## A target bulk modulus among crystals of space group R-3m

Here the task is to find, among 12 crystals of space group R-3m, a crystal whose bulk modulus is 45.96 GPa, with a tolerance of 9.00 GPa. Each candidate is calculated separately with PET-OMat-S, running UPET. For each candidate the volume per atom is already available from earlier calculations. I list them here.

| candidate | volume per atom (Å³) |
|---|---|
| KN3 | 21.3 |
| Ac4MgHgGe2 | 31.6 |
| Fe2PI | 16.3 |
| Zr3Mo2N5 | 11.3 |
| Rb2K2PCl | 43.4 |
| MgZnO2 | 9.9 |
| In2Ni3 | 15.5 |
| NiIr3Si8 | 15.1 |
| CrIn2FeCu4 | 14.6 |
| Hf2W2C3 | 12.8 |
| ScNbC2 | 11.9 |
| GdYAs2 | 25.2 |

Within crystals of space group R-3m, earlier results point to a trend: the volume per atom and the bulk modulus mostly move in opposite directions. I choose the next candidate with this in mind.

To begin, I calculate GdYAs2 and obtain a bulk modulus of 69.88 GPa.

The result is too high. The next candidate should have a larger volume per atom, so I take Ac4MgHgGe2, with 31.6 Å³, and obtain 42.19 GPa.

That meets the target 45.96 GPa within the tolerance, so the search ends with this crystal.